### Which of the sheets that contain chlorine has the required electron affinity

The problem is to find which of 13 sheets that contain chlorine has an electron affinity of 4.96 eV, within 0.09 eV. The electron affinity is calculated with rev-vdW-DF2 in VASP 6.6.1, for one candidate at a time.

Earlier calculations provide the band gap for every candidate. These values are collected below.

```
candidate,form,band gap (eV)
Ag2ReCl6,2 layers,0.7
MnCdCl4,2 layers,1.8
PbCl2,"parallel, Cl over Pb",3.0
AlCl3,single layer,5.5
Ni2BrCl3,2 layers,0.6
In2SbCl,single layer,0.9
FeCl3,single layer,0.2
BiClO,2 layers,2.6
MnCl2,2 layers,1.5
MnSnCl6,single layer,1.2
Ge2NCl,2 layers,0.9
GeSnPCl,single layer,1.1
WCl2O2,2 layers,1.9
```

Among sheets that contain chlorine, a larger band gap has mostly gone together with a smaller electron affinity in earlier results. We use this tendency to choose among the candidates.

Starting with AlCl3, we obtain 2.53 eV. As the result is too low, we proceed to BiClO, whose band gap of 2.6 eV is smaller. The calculation gives 5.01 eV. This crystal is therefore the one sought, and the search ends here.